Tuning the ionisation energy of CaF2 (Pnma) through the thickness of a film with (010) faces

The question was at which thickness of a film with (010) faces the ionisation energy of CaF2 (Pnma) reached 11.0 eV, within 0.1 eV. We answered it with HSE06@PBE calculations in GPAW. The crystal structures had been relaxed with PBEsol before these calculations. The answer had to come from runs at 3.6, 5.3, 7.1 and 8.9 Å. Those were the only settings allowed.

The search began at 7.1 Å, which gave 9.7 eV. The result fell short. We needed a second point, so we ran at 5.3 Å. The value was 10.3 eV. We had moved the right way, though not enough. A run at 3.6 Å gave 11.0 eV. That met the tolerance. The search was over after three runs.

The runs were as follows, in order.

```
thickness (Å)  ionisation energy (eV)
7.1                               9.7
5.3                              10.3
3.6                              11.0
```